At which pressure does the lattice parameter c of Sr2CrN3 (P-1) come to 6.4342 Å, within 0.0090 Å? We answer this with calculations using PBEsol in SIESTA 5.4.2. Runs are possible only at 0, 3, 6 and 12 GPa, and the search therefore stays within this set.

Starting at 3 GPa, we find 6.5557 Å. The current value is too high. Since pressure usually shortens the lattice parameters, the search moves to 12 GPa, which gives 6.4279 Å. This is close enough to the target of 6.4342 Å, and the protocol ends after two runs.